**Which thickness of a film with (101) faces gives FeSn2 (I4/mcm) the density of states near the Fermi level we want?**

I want the density of states near the Fermi level of FeSn2 (I4/mcm) to come to 0.61 states/eV per atom, within 0.01 states/eV per atom, and I search for the thickness of a film with (101) faces that achieves this with r2SCAN calculations in VASP 6.6.1. I took crystal structures that had already been relaxed with PBEsol. You can choose among 4.1, 6.1, 8.1 and 10.2 Å, since these are the settings at which runs can be done.

My first run, at 10.2 Å, gives 0.52 states/eV per atom. Because the first setting was already the last one available in its direction, a value that is too low leaves me with one side to search. I pick 8.1 Å and obtain 0.55 states/eV per atom. I keep going the same way, to 4.1 Å, since the last step was right but too short. It yields 0.61 states/eV per atom. This is within the tolerance of the target, so I stop here after three runs.

The table below lists all the runs I have just described, in the order in which I made them.

```
thickness (Å)  DOS within 0.2 eV of the Fermi level (states/eV per atom)
10.2                                                                0.52
8.1                                                                 0.55
4.1                                                                 0.61
```